**Locating a crystal with a chosen maximum atomic spin moment among crystals that contain titanium**

Which of 9 crystals that contain titanium has a maximum atomic spin moment of 3.202 μB, within 0.100 μB? We answer this by calculating one candidate at a time with PBEsol in SIESTA 5.4.2. The crystal structures had been relaxed with LDA before these calculations.

Earlier calculations already give the density of states near the Fermi level for every candidate. These values are collected in the following table.

| candidate | structure | DOS within 0.2 eV of the Fermi level (states/eV per atom) |
|---|---|---|
| TiCrIn2O6 | P-6m2 | 0.241 |
| TiIn2FeO6 | P-6m2 | 0.293 |
| TiNbO4 | P-4m2 | 0.704 |
| TiIn2CoO6 | P-6m2 | 0.340 |
| TiFeNi4Pt2 | Pmmm | 0.568 |
| Ti2Sn2Pb3C3 | R3m | 0.609 |
| HfTiNbO6 | P3m1 | 0.417 |
| TiMnIn2O6 | P-6m2 | 0.328 |
| TiVO4 | Cmmm | 0.440 |

Earlier results for crystals that contain titanium show that those with a higher density of states near the Fermi level mostly have a smaller maximum atomic spin moment. This guides the choice of the next candidate.

1. The first calculation, for TiIn2FeO6, gives 3.788 μB.
2. The value exceeds the target. A candidate with a higher density of states near the Fermi level is TiMnIn2O6 (0.328 states/eV per atom), and its result is 3.273 μB.

Hence this crystal is the one we set out to find, and the search ends.